We have 12 crystals that contain tantalum and want one whose minimum direct gap is 2.65 eV, give or take 0.08 eV. The minimum direct gap is calculated with GPAW 26.7.0 at the WC level, one crystal at a time.

The table below lists the formation energy of each candidate, taken from earlier calculations.

```
candidate	structure	formation energy (eV/atom)
K2TaNbO6	P4/mmm	-2.67
YTaO4	Cmmm	-3.20
TaAlFe2	Heusler	-0.49
BaTaNO2	P4mm	-2.41
ScTaO4	Cmmm	-3.21
TaAlO4	Cmmm	-2.93
CaTaNO2	P4mm	-2.38
Cs2TaNbO6	P4/mmm	-2.43
SrTaNO2	P4mm	-2.44
LuTaO4	I-4m2	-3.21
ScTaO4	I-4m2	-3.23
Li2TaNbO6	R3	-2.70
```

We can use earlier results for crystals that contain tantalum here: those with a higher formation energy mostly have a smaller minimum direct gap, so this guides the choice. We start with TaAlO4, whose minimum direct gap comes out as 1.85 eV. Too low. Following the rule of thumb, we move to a lower formation energy and try ScTaO4 (I-4m2) (−3.23 eV/atom), which gives 2.96 eV. If we draw a straight line through the last two results, the target falls at a formation energy of roughly −3.15 eV/atom. The closest remaining candidate is YTaO4 (−3.20 eV/atom), which gives 2.70 eV. That falls within the tolerance, so the search among the crystals is complete.